### The work function of Ti2N (rutile) as a function of thickness of a film with (100) faces

At which thickness of a film with (100) faces does the work function of Ti2N (rutile) reach 2.489 eV, within 0.003 eV? We answered this with calculations using WC in SIESTA 5.4.2. The crystal structures had been relaxed beforehand with PBE. The available runs are restricted to 5, 7.4, 9.9 and 12.4 Å, and intermediate settings were not computed.

At 12.4 Å, the starting point, the result is 2.448 eV. With the first run at an extreme setting giving too low a value, there was only one way to go, and 9.9 Å was run next, giving 2.487 eV. That is close enough to the target, 2.489 eV, and the search stops here after two runs.